## Identifying a crystal with a prescribed ionisation energy among films that contain phosphorus

We searched among 13 films that contain phosphorus for one with an ionisation energy of 5.121 eV, within 0.030 eV, calculating the ionisation energy with PBEsol in GPAW for one candidate at a time. The structures entering the calculations were taken from an earlier relaxation with r2SCAN. For each candidate, the band gap obtained in earlier calculations is given in the table below.

```
candidate        crystal structure    film  band gap (eV)
Al2SbP(11-20)                  R3m   8.3 Å          0.930
AlGaInP3(010)                   Cm   7.9 Å          1.385
B4PN3(010)                      Cm   6.8 Å          1.138
AlGa4P5(100)                  Imm2   3.9 Å          2.009
Al2GaAsP2(010)                Imm2   9.8 Å          0.843
HgP4(010)                   P2_1/c   7.8 Å          0.426
Ga2InAs2P(100)                Imm2   6.1 Å          0.469
Ga6As5P(010)                    Cm  11.9 Å          0.942
AlGaIn2P4(010)                  Cm  10.1 Å          1.052
Al3SbPN(010)                    Cm   5.4 Å          0.350
AlInAsP(100)                Pmn2_1   4.1 Å          1.907
Al2Ga2AsP3(010)                 Cm   7.9 Å          1.256
GaInSbP(11-20)                P3m1   4.2 Å          1.398
```

For films that contain phosphorus, a larger band gap has mostly been found alongside a higher ionisation energy in earlier results, which informed the order in which candidates were examined. We began with Al2Ga2AsP3(010), for which the calculation yields 5.416 eV. The value exceeds the target, and we therefore selected Al2GaAsP2(010), whose band gap of 0.843 eV is smaller. Its calculation gives 5.325 eV. As the value lies above the target, the search continued with Ga2InAs2P(100), which has a smaller band gap of 0.469 eV and gives 5.141 eV. This crystal is therefore the one sought, and the search ended after three runs.